My aim was to find a crystal among 11 crystals that contain zinc with a density of 7.43 g/cm³, allowing a deviation of 0.20 g/cm³. Each candidate was calculated separately with PET-MAD-S 1.6 in UPET.

I started from the known mean atomic mass of the candidates, listed below.

| candidate | mean atomic mass (u) |
|---|---|
| ScZnAu (P6_3/mmc) | 102.44 |
| Zn3Cd3Te4Se2 (Pm) | 100.14 |
| ZnAu2SiS4 (I-4) | 76.96 |
| ZnBeS2 (P3m1) | 34.63 |
| Zn3Te2S (Cm) | 80.57 |
| MgZn5Cd2Te8 (P3m1) | 99.80 |
| Na6ZnGa2 (R-3m) | 38.09 |
| Zn3Hg2SeS4 (I-4m2) | 80.45 |
| Mg5ZnO6 (P31m) | 23.57 |
| ZnAl (WC type) | 46.18 |
| MgZn2SeS2 (P3m1) | 49.69 |

Since earlier results for crystals that contain zinc show that a higher mean atomic mass mostly means a higher density, I used the mean atomic mass to decide where to look next.

I began the search with Na6ZnGa2 and obtained 2.42 g/cm³.

This was too low, so I chose a crystal with a higher mean atomic mass next: ScZnAu, whose mean atomic mass is 102.44 u. It gave 9.55 g/cm³.

I drew a straight line through my last two results, which reaches the target at a mean atomic mass of roughly 83.31 u. I therefore chose Zn3Te2S, whose mean atomic mass is 80.57 u, and got 5.29 g/cm³.

The straight line through the two most recent results meets the target at a mean atomic mass of about 91.56 u. The nearest candidate still left was MgZn5Cd2Te8 (99.80 u), which gave 5.39 g/cm³.

The value was too low. I therefore picked Zn3Cd3Te4Se2, with a higher mean atomic mass of 100.14 u, and got 5.61 g/cm³.

In the end, the search gave no crystal in the range I needed. My results and the search rule placed the wanted mean atomic mass between 100.14 u and 102.44 u, and none of the candidates still open to me has a value there. The nearest result I obtained belongs to Zn3Cd3Te4Se2, with 5.61 g/cm³.